Our target is a minimum direct gap of 1.562 eV, with a tolerance of 0.200 eV, somewhere among 9 crystals that contain aluminium. We calculate the candidates one by one with HSE06 in VASP. Before these calculations, the structures had been relaxed with r2SCAN.

For every candidate, the mean atomic mass is known beforehand and given below.

| candidate | mean atomic mass (u) |
|---|---|
| Sc2AlInN4 (Cm) | 36.0 |
| ScAl5N6 (P3m1) | 22.0 |
| AlGa5Sb6 (P3m1) | 92.2 |
| Sc3AlIn3N7 (Cm) | 43.2 |
| AlAuS2 (P-3m1) | 72.0 |
| AlIn7N8 (P-42m) | 58.9 |
| AlGaTe2 (I4/mcm) | 88.0 |
| LuYAl2O6 (Imm2) | 41.4 |
| CaHfAl2O6 (R32) | 36.9 |

The search is guided by a trend seen in earlier results for crystals that contain aluminium. Those with a higher mean atomic mass mostly have a smaller minimum direct gap.

1. The search begins with CaHfAl2O6, whose minimum direct gap is 5.536 eV.
2. The result is above the target. We move to a crystal with a higher mean atomic mass, AlGaTe2 at 88.0 u, and obtain 0.793 eV.
3. A straight line through the last two results puts the target at a mean atomic mass of about 79.7 u. Of the candidates left, AlAuS2 comes nearest (72.0 u), and it gives 2.191 eV.

For a target of 1.562 eV, the results so far and the search rule place the required mean atomic mass between 72.0 u and 88.0 u. None of the candidates not yet tried has a mean atomic mass in that window, so the search ends without a match after three runs. The best result was 2.191 eV, found for AlAuS2.